For 12 crystals of three elements, the shear modulus is computed one by one with SevenNet-0 using SevenNet 0.13.0, until a value of 20 GPa within 3 GPa is found.

For each candidate, the mean nearest-neighbour distance from earlier calculations is given in the table below.

<table>
<tr><th>candidate</th><th>structure</th><th>mean nearest-neighbour distance (Å)</th></tr>
<tr><td>Hf2Ta3C5</td><td>C2/m</td><td>2.2444</td></tr>
<tr><td>Ca3MgO4</td><td>P4/mmm</td><td>2.2563</td></tr>
<tr><td>MgAuSn</td><td>P6_3mc</td><td>2.8017</td></tr>
<tr><td>Ce2ZrS6</td><td>P-3m1</td><td>2.7330</td></tr>
<tr><td>Zr3MoN4</td><td>P-6m2</td><td>2.2622</td></tr>
<tr><td>SrPbF4</td><td>R-3m</td><td>2.5431</td></tr>
<tr><td>KVS2</td><td>R3m</td><td>2.6243</td></tr>
<tr><td>InNiAu2</td><td>I-4m2</td><td>2.8769</td></tr>
<tr><td>NiCu2Ag</td><td>P4/mmm</td><td>2.6394</td></tr>
<tr><td>TiZnO3</td><td>R-3c</td><td>1.9598</td></tr>
<tr><td>CuBiTe2</td><td>P-4m2</td><td>2.7206</td></tr>
<tr><td>Si7Ge3Sn2</td><td>P3m1</td><td>2.4324</td></tr>
</table>

Among crystals of three elements, those with a larger mean nearest-neighbour distance have mostly been found to have a lower shear modulus. The choice is guided accordingly.

The search is begun with MgAuSn, for which 8 GPa is obtained. As the value lies below the target, CuBiTe2 is selected, having a smaller mean nearest-neighbour distance of 2.7206 Å. It gives 4 GPa. With CuBiTe2, the distance to the target increases, so the mean nearest-neighbour distance cannot be the only relevant quantity. The search is carried on. Since the result is too low, a smaller mean nearest-neighbour distance is required. The candidate KVS2 (2.6243 Å) gives 22 GPa. This crystal is accordingly taken as the one that was looked for, and no further crystals are examined.